Goal: find, among 9 crystals of three elements, a crystal whose minimum direct gap is 5.2 eV within 0.1 eV. Calculations use PBEsol in Quantum ESPRESSO 7.5, one candidate at a time.

The table below collects the formation energy of each candidate, known from previous calculations.

| candidate | structure | formation energy (eV/atom) |
|---|---|---|
| MnAl2O4 | spinel | -2.613 |
| AlGaS3 | C2/m | -0.801 |
| Be3CdF8 | C2/m | -2.711 |
| Al4CO4 | Cmc2_1 | -2.299 |
| KNbO3 | P4mm | -2.607 |
| Ca4Te3Se | P-4m2 | -1.469 |
| ZrNF | half-Heusler | -2.417 |
| AlIn2N3 | Imm2 | -0.484 |
| TiCoSb | half-Heusler | -0.695 |

Earlier results for crystals of three elements show that those with a higher formation energy mostly have a smaller minimum direct gap. This guides the choice among the candidates.

1. A first calculation on Ca4Te3Se returns 2.3 eV.
2. Since this falls short, a candidate with a lower formation energy is chosen: Be3CdF8 (-2.711 eV/atom), which returns 5.2 eV.

Found it. This crystal meets the tolerance after two runs.